**A chosen volume per atom for W4Mo3N7 (P-6m2), reached by varying the biaxial strain in the (11-20) plane**

At which biaxial strain in the (11-20) plane does the volume per atom of W4Mo3N7 (P-6m2) reach 10.48 Å³, within 0.01 Å³? Calculations with CHGNet 0.3.0 in the chgnet package should answer this. The choice is limited to -2.4, -1.2, 0, +1.2 and +2.4 %. Settings in between can't be run.

A first run at +1.2 % comes out at 10.41 Å³. The value so far is too low. Since stretching a crystal usually gives it more volume, the next setting to try is +2.4 %. It gives 10.48 Å³. The search ends at +2.4 %, where 10.48 Å³ is close enough to 10.48 Å³.